For NbMoO4 (C2/m), the biaxial strain in the (010) plane is adjusted until the calculated in-plane stress lies within 1.0 GPa of 5.5 GPa. All runs use PBEsol in Quantum ESPRESSO 7.5. Calculations are available only at the following settings: -2.4, -1.2, +1.2 and +2.4 %.

A first calculation at +2.4 % returns 9.3 GPa. The setting +1.2 % is chosen next, since the value so far is too high and more stretching needs more tensile stress. The calculation at +1.2 % gives 5.2 GPa.

The result lies within the tolerance, so the search ends here. By interpolation, the setting for exactly 5.5 GPa is about +1.29 %.